At which pressure does the density of Ge2Sn4Te3Se3 (P2/m) reach 6.382 g/cm³, within 0.020 g/cm³? This is determined by calculations with r2SCAN in VASP. No settings other than 0, 1, 2 and 4 GPa were considered in the calculations.

The search is started at 4 GPa, where 6.600 g/cm³ is obtained. The next run used 2 GPa, which gave 6.395 g/cm³. This setting was chosen on the side indicated by physics, since pressure raises the density and the preceding value was too high. This value lies within the tolerance, so the search was concluded after two runs.